**Finding the biaxial strain in the (001) plane that gives Cr4AlCuS8 (F-43m) a set volume per atom**

We want to find the biaxial strain in the (001) plane at which the volume per atom of Cr4AlCuS8 (F-43m) reaches 17.44 Å³, within 0.02 Å³. We answer this with calculations using CHGNet 0.3.0 in the chgnet package. Only the following settings are possible for the runs: -1.5, -0.75, 0, +0.75 and +1.5 %.

The first result, at 0 %, is 17.61 Å³. The value so far is too high. We know that stretching a crystal usually gives it more volume. So the next run used −1.5 %. It gave 17.40 Å³. The results at −1.5 % and 0 % are on either side of the target. We try −0.75 %, which lies between them. This gives 17.51 Å³. −1.5 % and −0.75 % are neighbouring settings. Their results enclose the target of 17.44 Å³. Still, both miss the tolerance. The nearer result is for −1.5 %, at 17.40 Å³. A straight line between them meets the target at about −1.23 %.

The next table shows every run in the order it was done.

| strain (%) | volume per atom (Å³) |
|---|---|
| 0 | 17.61 |
| −1.5 | 17.40 |
| −0.75 | 17.51 |